We search 13 point defects in crystals that contain oxygen for a change in volume per atom of 6.01 % within 0.30 %, calculating each candidate separately with PBE in VASP 6.6.1. Earlier calculations give the distance to the site's neighbours of each candidate, listed below.

| candidate | crystal structure | defect | mean distance to neighbours (Å) |
|---|---|---|---|
| Ba2Ti6O13 | C2/m | 7.69% Cl | 2.51 |
| TeO2 | P4_32_12 | P-doped, cell of 24 atoms | 2.48 |
| Zr3GeO8 | I-42m | 8.33% V | 1.87 |
| LiAg2AsO4 | I-42m | Cd-doped, cell of 32 atoms | 2.32 |
| ZnAlGaO4 | R3m | 25% N | 1.83 |
| AlAuO2 | R-3m | F-doped, cell of 28 atoms | 2.13 |
| Al2GaInO6 | R3 | 16.7% N | 2.00 |
| Na3InO2 | Pmmm | Zn-doped, cell of 24 atoms | 1.78 |
| Re2PbO6 | R-3m | Al-doped, cell of 27 atoms | 1.92 |
| MgZn2O3 | P6_3mc | Ga-doped, cell of 36 atoms | 1.91 |
| LiTaO3 | R3c | Hg-doped, cell of 40 atoms | 2.59 |
| BaSrTi2O6 | R3m | 16.7% F | 2.19 |
| CuO | P4_2/mmc | 25% Ag | 2.21 |

Among point defects in crystals that contain oxygen, a larger distance to the site's neighbours mostly goes with a larger change in volume per atom, according to earlier results. The search uses this to pick candidates.

The search begins with F-doped AlAuO2, which gives 1.95 %.

The result falls short of the target. We pick P-doped TeO2, with a larger distance to the site's neighbours of 2.48 Å, and obtain 6.10 %.

With this result inside the tolerance, the search is complete.